At which strain along [0001] under uniaxial stress does the mean nearest-neighbour distance of PbTe (NiAs type) come to 3.2879 Å, within 0.0008 Å? The question was answered with HSE06 calculations carried out in VASP. Runs are available at -2, -1, 0, +1 and +2 % and at no other settings, which means the setting in question can only be one of these.

A first calculation at 0 % yields 3.2790 Å. It is known that stretching a crystal usually moves its atoms apart. With the current value too low, this pointed the search toward +2 %, and the run there gave 3.2874 Å. This lies within the tolerance, so the search ends here after two runs.